### Volume per atom of HfTiSe4 (Cmmm) as a function of strain along [100] under uniaxial stress

This record follows a search for the strain along [100] under uniaxial stress that brings the volume per atom of HfTiSe4 (Cmmm) to 24.334 Å³, within 0.040 Å³. All runs used r2SCAN in VASP. Calculations are available only at the following settings: 0, +1.5, +3 and +4.5 %.

Starting at +3 %, we obtain 24.858 Å³.

At this point the result is too high. It is known that stretching a crystal usually gives it more volume. The search therefore continues with 0 %, and the value becomes 24.348 Å³.

This is within the tolerance, so the search stops here.